Which of 16 films that contain silver has an ionisation energy of 5.11 eV, to within 0.10 eV? To answer this, the ionisation energy is calculated for individual candidates in turn, using r2SCAN in the unnamed plane-wave code. The following table summarises the band gap of the candidates, taken from earlier calculations.

```json
[
  {"candidate": "AgSbS(100)", "crystal structure": "Pnma", "film": "6.2 Å", "band gap (eV)": 0.6},
  {"candidate": "KAgSb2S4(100)", "crystal structure": "C2", "film": "13.6 Å", "band gap (eV)": 1.8},
  {"candidate": "Ag2HgSiTe4(100)", "crystal structure": "I-42m", "film": "9.4 Å", "band gap (eV)": 0.5},
  {"candidate": "GaInAg2Se4(100)", "crystal structure": "I-4", "film": "9.0 Å", "band gap (eV)": 0.9},
  {"candidate": "Ba2CoAg2Se2O2(100)", "crystal structure": "I4/mmm", "film": "4.0 Å", "band gap (eV)": 0.4},
  {"candidate": "Na3Ag2Cl5(010)", "crystal structure": "Immm", "film": "5.5 Å", "band gap (eV)": 3.0},
  {"candidate": "InAgSe2(100)", "crystal structure": "P4/nmm", "film": "7.8 Å", "band gap (eV)": 0.2},
  {"candidate": "InCdAgSe3(010)", "crystal structure": "Cm", "film": "10.7 Å", "band gap (eV)": 1.3},
  {"candidate": "Ag2SeO4(001)", "crystal structure": "Fddd", "film": "15.7 Å", "band gap (eV)": 1.1},
  {"candidate": "CoAgO2(11-20)", "crystal structure": "R-3m", "film": "8.5 Å", "band gap (eV)": 0.6},
  {"candidate": "GaAgBrN(11-20)", "crystal structure": "R3m", "film": "10.0 Å", "band gap (eV)": 0.8},
  {"candidate": "BeAg2SnS4(100)", "crystal structure": "I-4", "film": "14.1 Å", "band gap (eV)": 1.7},
  {"candidate": "InAg2BS4(100)", "crystal structure": "I-4", "film": "8.3 Å", "band gap (eV)": 1.5},
  {"candidate": "Mg2AlAgS4(100)", "crystal structure": "I-42m", "film": "11.3 Å", "band gap (eV)": 2.0},
  {"candidate": "Al2CuAgTe4(100)", "crystal structure": "I-42m", "film": "12.1 Å", "band gap (eV)": 1.0},
  {"candidate": "BaAgP(11-20)", "crystal structure": "P6_3/mmc", "film": "8.9 Å", "band gap (eV)": 0.8}
]
```

Earlier results for films that contain silver show that those with a larger band gap mostly have a higher ionisation energy. This guides the choice of the next candidate. Starting with Mg2AlAgS4(100), the calculation yields an ionisation energy of 6.49 eV. To lower the result, the next crystal has a smaller band gap: Ag2SeO4(001), at 1.1 eV. Its calculation gives 6.46 eV. With the result too high, a candidate with a smaller band gap is selected, namely InAgSe2(100) at 0.2 eV. It yields 5.17 eV. This is the crystal that was sought, and the search ends.